The question is at which pressure the mean nearest-neighbour distance of CaRuPbBiO6 (F-43m) reaches 2.17 Å, within 0.01 Å. Calculations with PBEsol in VASP answer it. Calculations are available only at 0, 5, 10 and 15 GPa, so the answer must be chosen from these settings.

In the first run, at 5 GPa, the value obtained is 2.14 Å. The value so far is too low. Since pressure usually brings the atoms closer together, the next run uses 0 GPa, which gives 2.16 Å. The result is within the tolerance, which ends the search after two runs.